This search asks which biaxial strain in its plane gives VClO (single layer) a film height of 5.045 Å, within 0.020 Å. The calculations are done with PBEsol in VASP. Runs can be done at -2.4, -1.2, 0, +1.2 and +2.4 %, but not at any setting in between or beyond.

At −2.4 %, the first result is 5.190 Å.

The value from the first run, taken at one end of the settings, is too high. Settings on one side are all that is left to try. Next comes −1.2 %, giving 5.052 Å. With 5.052 Å at −1.2 %, the target of 5.045 Å is met after two runs.